The mean nearest-neighbour distance of AlGaCu2O4 (P-3m1) as a function of strain along [0001] under uniaxial stress, with a search for a target value

Using PET-MAD-S 1.6+D3(BJ) in UPET, I searched for the strain along [0001] under uniaxial stress that gives AlGaCu2O4 (P-3m1) a mean nearest-neighbour distance of 1.897 Å, within 0.002 Å. The available settings are -1, 0, +1 and +2 %, and I have no runs between them.

The first run, at 0 %, gives 1.872 Å. The last result was too low. Since stretching a crystal usually moves its atoms apart, the target lies toward +1 %, and that run gave 1.885 Å. From a straight line through the last two points, the target should lie at about +1.9 %. The closest setting I can use is +2 %, and it gives 1.898 Å. It meets the target of 1.897 Å within the tolerance, so I made no further runs.